### Adjustment of the pressure for a chosen volume per atom of GaAgSO (P3m1)

At what pressure does the volume per atom of GaAgSO (P3m1) come to 15.79 Å³, within 0.07 Å³? Calculations with SevenNet-l3i5 in SevenNet provide the answer. Only a fixed set of settings could be run, namely 0, 2.5, 5 and 7.5 GPa.

At 0 GPa, the first calculation yielded 16.78 Å³. The last result was too high, and because pressure lowers the volume per atom, the following run used 5 GPa. It returned 15.79 Å³. The result meets the target of 15.79 Å³ within the tolerance, which ended the search after two runs.